Which of 8 crystals with the spinel structure has a minimum optical phonon frequency of 79.92 cm⁻¹, within 3.00 cm⁻¹? We calculated the minimum optical phonon frequency for one candidate at a time with PBE in SIESTA.

The mean nearest-neighbour distance of each candidate is already known from earlier calculations:

```
candidate  mean nearest-neighbour distance (Å)
Rb2MoO4                                   2.12
In2CdO4                                   2.23
Li2MoO4                                   1.90
HgAl2Se4                                  2.61
Sc2CdO4                                   2.15
MgIr2O4                                   2.08
ZnIn2O4                                   2.11
Al2CdSe4                                  2.61
```

Earlier results for crystals with the spinel structure suggest that the minimum optical phonon frequency is mostly lower where the mean nearest-neighbour distance is larger, and the search uses this as a guide.

1. Starting with Al2CdSe4, we obtain 69.73 cm⁻¹.
2. Too low. A smaller mean nearest-neighbour distance should help, so In2CdO4 (2.23 Å) comes next, giving 79.21 cm⁻¹.

So this is the one, and the search is complete after two runs.